# Target mean nearest-neighbour distance of SiC (P6_3mc): search over biaxial strain in the (10-10) plane

Sought: the biaxial strain in the (10-10) plane at which SiC (P6_3mc) has a mean nearest-neighbour distance of 1.8630 Å, within 0.0010 Å. Calculated with Tersoff in LAMMPS. Calculations can be run at -1, -0.5, 0, +0.5 and +1 % only.

Starting at 0 % gives 1.8710 Å. The current value is too high. It is known that stretching a crystal usually moves its atoms apart. The next setting is therefore −1 %, giving 1.8560 Å. A linear estimate through the last two results gives about −0.53 %. Nearest available is −0.5 %: 1.8635 Å. With 1.8635 Å, the run at −0.5 % meets the target after three runs.